**Screening crystals of four elements by density**

Which of 13 crystals of four elements has a density of 12.0 g/cm³, to within 0.2 g/cm³? We calculate the density one candidate at a time with PBEsol in the unnamed plane-wave code. Below, each candidate is shown with its mean atomic mass, which is known beforehand.

| candidate | mean atomic mass (u) |
|---|---|
| SiGe2SnO8 (P-1) | 35 |
| KBaTi2O6 (Fm-3m) | 37 |
| Ba2AlOsO6 (Fm-3m) | 59 |
| LiZr4CuS8 (F-43m) | 49 |
| ZrSi8SnC10 (R3m) | 28 |
| BaNaNb2O6 (P4/mmm) | 44 |
| HfTiWC (P-6m2) | 106 |
| Ca2GaAgTe4 (I-42m) | 96 |
| Ca2TiPtO6 (I4/m) | 42 |
| HfVW2Si4 (Pm) | 89 |
| SiGeSn6O16 (Immm) | 45 |
| EuZn2AlPt (Imm2) | 101 |
| InCdAgSe3 (Cm) | 95 |

Earlier results for crystals of four elements show that those with a higher mean atomic mass mostly have a higher density. This guides the choice of candidates. Our first choice is SiGeSn6O16, with a result of 6.6 g/cm³. We need a higher value, so we choose HfTiWC with its higher mean atomic mass of 106 u. It gives 12.0 g/cm³. This is the crystal we were after, which ends the search after two runs.